Data on BN (zinc blende): thickness of a film with (110) faces and the resulting surface energy

The question is which thickness of a film with (110) faces gives BN (zinc blende) a surface energy of 2.802 J/m², within 0.008 J/m². It is answered by calculations with PBE, carried out in GPAW 26.7.0. Calculations are available only at the following settings: 3.8, 6.4, 9 and 11.5 Å.

A first calculation at 3.8 Å gives 3.023 J/m². With the first value too high at an end of the available range, all remaining settings lie on one side of it. Next comes 6.4 Å, at which the result is 2.801 J/m². As this falls within the tolerance, the search is complete.